## Finding a crystal with a wanted minimum direct gap among crystals that contain beryllium

The question is which of 10 crystals that contain beryllium has a minimum direct gap of 1.57 eV, within 0.20 eV. We calculate the minimum direct gap with DD-r2SCANH in VASP, one candidate at a time. The crystal structures were relaxed beforehand with r2SCAN, a different method from the one used for these values. The candidates and their known mean atomic mass are listed in the table.

```
candidate           mean atomic mass (u)
NaBeAs (P6_3/mmc)                  35.64
CsBe4P3 (P4/mmm)                   32.74
Zn2BeSeS2 (I-4m2)                  47.14
NaBeP (P6_3/mmc)                   20.99
BeS (zinc blende)                  20.54
NaBeSb (P6_3/mmc)                  51.25
ZnBeO2 (I-42d)                     26.60
NaBeBi (P6_3/mmc)                  80.33
BeO (zinc blende)                  12.51
BeTe (zinc blende)                 68.31
```

A useful guide comes from earlier results for crystals that contain beryllium: where the mean atomic mass is higher, the minimum direct gap is mostly smaller.

The first candidate is ZnBeO2, and its minimum direct gap comes out as 5.78 eV. Too high. We therefore moved to a higher mean atomic mass and took Zn2BeSeS2, with 47.14 u. It yields 4.01 eV. A linear estimate from the two most recent results gives a mean atomic mass of about 75.46 u. The nearest remaining crystal is NaBeBi, with 80.33 u, and it gives 1.57 eV. The result lies close enough to 1.57 eV, which makes this crystal the one we wanted. The search ended after three runs.